### Finding the strain along [0001] under uniaxial stress that gives MgZnO2 (R-3m) a chosen band gap

The task is to find the strain along [0001] under uniaxial stress at which MgZnO2 (R-3m) has a band gap of 2.787 eV, within 0.006 eV, using PBE+U+D3(BJ)-ATM in the unnamed code. Calculations are available only at -2.25, -1.5, -0.75 and 0 %.

The first run, at -0.75 %, gives 2.831 eV. The result lies above the target, and one run cannot tell which way to move. Trying -1.5 % gives 2.875 eV.

By a straight line through the last two points the target lies at about 0.00 %. The run at 0 %, nearest to it, gives 2.784 eV. That is close enough to 2.787 eV. The search needed three runs in all.